This search goes through 8 crystals of space group C2 to find a minimum direct gap of 2.3 eV, within 0.1 eV. We calculate the minimum direct gap with G0W0@r2SCAN in VASP for one crystal at a time. A relaxation with HSE06 precedes these calculations and supplies the structures.

The following table shows the mean atomic mass, known in advance for every candidate.

| candidate | mean atomic mass (u) |
|---|---|
| Ga2Ag2TeSe3 | 90.0 |
| In2Ag2TeSe3 | 101.2 |
| Si3Ge3N8 | 29.6 |
| Hf3Si3N8 | 52.3 |
| Na2BiSbO4 | 55.1 |
| Al2Ag2TeSe3 | 79.3 |
| TaNb3Ga4O16 | 41.4 |
| Si3Sn3N8 | 39.5 |

The choice follows a trend from earlier results for crystals of space group C2: those with a higher mean atomic mass mostly have a smaller minimum direct gap.

The first candidate, In2Ag2TeSe3, gives 0.8 eV. A lower mean atomic mass should raise the value, so we try Al2Ag2TeSe3 (79.3 u) and find 2.4 eV. This value meets the target of 2.3 eV, so the search has found its crystal.